Among 12 point defects in crystals that contain silicon, a crystal with a maximum gap near the Fermi level of 3.95 eV within 0.10 eV is sought. The maximum gap near the Fermi level is calculated for one candidate at a time, with HSE06 in the unnamed code. Earlier calculations give the distance to the site's neighbours of every candidate, as listed in the following table.

```
candidate    crystal structure                      defect  mean distance to neighbours (Å)
Sr3SiO                    Pnma   P-doped, cell of 40 atoms                            2.800
CaSiO3        cubic perovskite   H-doped, cell of 40 atoms                            1.839
Si3N4                     P31c  Pd-doped, cell of 28 atoms                            1.969
CdSiP2                   I-42d  Pt-doped, cell of 40 atoms                            2.363
Y2Si2O7                 P2_1/m  Sb-doped, cell of 44 atoms                            1.949
CuAgHgSiSe4                I-4  Zn-doped, cell of 32 atoms                            2.557
SrCu2SiS4                I-42m  Ge-doped, cell of 32 atoms                            2.207
Ca2SiO4                 I4/mmm                       5% Se                            2.319
ZnAg2SiS4                   Pc  Ge-doped, cell of 32 atoms                            2.224
Si2N2O                  Cmc2_1   H-doped, cell of 60 atoms                            1.716
SiO2                     I-42d                    12.5% Bi                            2.065
SiB3                      Imma  Sn-doped, cell of 32 atoms                            2.170
```

Among point defects in crystals that contain silicon, a larger distance to the site's neighbours has mostly gone with a smaller maximum gap near the Fermi level in earlier results. The choice of candidate is guided by this.

Calculation of the first candidate, Ge-doped SrCu2SiS4, yields 2.35 eV. A smaller distance to the site's neighbours is sought because the last value is too low. The candidate H-doped CaSiO3 (1.839 Å) is taken and gives 4.03 eV. This crystal is therefore the one sought, and the search ends after two runs.